### Finding the strain along [001] under uniaxial stress that gives Ca2SnO4 (Pbam) a chosen volume per atom

Using PBE in the unnamed plane-wave code, we look for the strain along [001] under uniaxial stress that brings the volume per atom of Ca2SnO4 (Pbam) to 13.36 Å³, within 0.01 Å³. We can run calculations at -1.5, -1, -0.5 and 0 % and at no other settings.

At 0 %, the first value obtained is 13.43 Å³. As stretching a crystal usually gives it more volume, and the result so far is too high, -1 % is tried next. It yields 13.36 Å³. The result lies within the tolerance, which ends the search after two runs.